## Search of films with (110) faces for a target electron affinity

The search covers 8 films with (110) faces. Target: an electron affinity of 3.040 eV, tolerance 0.100 eV. Each candidate is calculated separately with PBEsol in Quantum ESPRESSO 7.5.

Known band gaps of the candidates, from earlier calculations, are as follows.

| candidate | crystal structure | film | band gap (eV) |
|---|---|---|---|
| Ba2YNbO6(110) | Fm-3m | 5.9 Å | 2.387 |
| Cs2SiF6(110) | Fm-3m | 9.4 Å | 6.520 |
| LaTaN2O(110) | Fmmm | 11.2 Å | 1.186 |
| CdSnAs2(110) | I-42d | 4.3 Å | 1.057 |
| RbBr(110) | rock salt | 12.1 Å | 3.755 |
| GaB2As3(110) | Cmc2_1 | 16.1 Å | 0.717 |
| ZrNF(110) | half-Heusler | 5.5 Å | 2.549 |
| GeO2(110) | C222_1 | 4.4 Å | 3.459 |

For films with (110) faces, earlier results show that those with a larger band gap mostly have a smaller electron affinity. The next candidate is chosen on this basis. Candidate 1: Cs2SiF6(110). Result: 1.370 eV. To raise the value, a crystal with a smaller band gap is taken: GeO2(110), at 3.459 eV. Its result is 4.818 eV. To bring the value down, a crystal with a larger band gap is taken: RbBr(110), at 3.755 eV. Its result is 1.710 eV. After three runs, the search ends with no crystal found. On the evidence and the guiding rule, the required band gap lies between 3.459 eV and 3.755 eV, and no remaining candidate has a band gap in that range. The nearest value obtained was that of RbBr(110), 1.710 eV.